The task is to identify which of 9 crystals of the Cu3Au type has a Grüneisen parameter of 1.043 within 0.050. Candidates are calculated one after another with PBEsol, using VASP. For each candidate, the bulk modulus has been obtained in earlier calculations. These values are collected in the table below.

```
candidate,bulk modulus (GPa)
Zr3Al,106.19
TaRh3,294.40
AgAu3,160.76
LiAg3,85.53
NbRh3,284.09
VRh3,287.65
Cu3Pd,175.79
SrCa3,16.09
Li3Ag,27.66
```

For crystals of the Cu3Au type, a higher bulk modulus has been found in earlier results to go mostly with a larger Grüneisen parameter, and the selection was guided accordingly. For VRh3, the first candidate, the Grüneisen parameter is calculated to be 2.377. Since the value is too high, the search moves to a lower bulk modulus. For Li3Ag, with 27.66 GPa, 1.246 is obtained. This result is too high, so a crystal with a lower bulk modulus is taken next: SrCa3, with a bulk modulus of 16.09 GPa. It gives 1.030. This is within the tolerance of the target, 1.043, and this crystal is therefore identified as the one sought. The search ended after three runs.